Search over share of As replaced by P for the effective electron mass of AlInAs2 (P-4m2)

This search looks for the share of As replaced by P at which the effective electron mass of AlInAs2 (P-4m2) comes to 0.056 mₑ, to within 0.009 mₑ. PBEsol calculations, run in VASP. The grid of settings is fixed at 0, 25, 50, 75 and 100 %, so every run has to use one of these.

The starting run, at 25 %, yields 0.075 mₑ. Result too high, direction unknown. At 0 %: 0.052 mₑ. This result is close enough to 0.056 mₑ, and the search ends. Interpolated setting for exactly 0.056 mₑ: about 4.3 %.